This section looks for the biaxial strain in the (001) plane that gives FeNi (P4/mmm) a Fermi velocity of 4.43 ×10⁵ m/s, allowing a tolerance of 0.01 ×10⁵ m/s. The calculations were carried out with PBE in VASP 6.6.1. The calculations were limited to the settings -0.5, 0, +0.5 and +1 %. Any answer therefore refers to one of these values rather than to a point in between.

The first run, at 0 %, gives 4.53 ×10⁵ m/s. This is too high. One result is not enough to tell which way to move, so a second run was done at +0.5 %, and it gives 4.50 ×10⁵ m/s. The value moved towards the target without reaching it, so +1 % was tried next and gives 4.44 ×10⁵ m/s. This is close enough to 4.43 ×10⁵ m/s to meet the tolerance, and so the search ended.